The question is which biaxial strain in the (0001) plane brings the maximum zone-centre phonon frequency without LO shift of SiC2 (P3m1) to 1140.45 cm⁻¹, with a tolerance of 1.00 cm⁻¹. It is answered with PBE calculations in SIESTA. Only the following settings can be computed: -3.6, -2.4, -1.2 and 0 %.

A first run at 0 % yields 1116.64 cm⁻¹.

Starting from an extreme setting gave a value that is too low. That leaves settings on one side only, and the next run, with -1.2 %, gives 1123.85 cm⁻¹.

Fitting a straight line to the last two results puts the target near -4.0 %. The run is made at -3.6 %, the nearest available setting, giving 1141.01 cm⁻¹.

With this result the target of 1140.45 cm⁻¹ is met within the tolerance, after three runs in total.